**Finding the strain along [100] under uniaxial stress that gives Ga4In2AsP5 (Cm) a desired volume per atom**

We want to find the strain along [100] under uniaxial stress at which Ga4In2AsP5 (Cm) has a volume per atom of 21.48 Å³, to within 0.02 Å³, using PET-OMAD-S+D3(BJ) calculations in UPET. Calculations are available only at the following settings: -3.6, -2.4, -1.2 and 0 %.

At 0 %, the first run gives 21.59 Å³. With the result too high, we can rely on a simple physical fact: stretching a crystal usually gives it more volume. The setting that this suggests next is -2.4 %, and it gives 21.36 Å³. The last two runs, joined by a straight line, suggest about -1.1 %. We therefore try -1.2 %, the nearest available setting, which gives 21.47 Å³. With that, the target is met within the tolerance, and the search ends.